The task is to determine the share of Al replaced by Ga that brings the density of Zn2Al3InO8 (Cm) to 5.68 g/cm³, allowing a deviation of 0.05 g/cm³. Each run is a PBE calculation in VASP 6.6.1. Consider only 0, 33.3, 66.7 and 100 %, since runs at any other setting are not possible here.

We begin at 100 % and obtain 5.94 g/cm³. The first value is too high, and it was obtained at an end of the range. Only one direction is left. Setting 33.3 % gives 5.32 g/cm³. Drawing a straight line through the last two results puts the target near 72 %. The closest setting available is 66.7 %. It gives 5.65 g/cm³. The tolerance is satisfied, and the search is complete.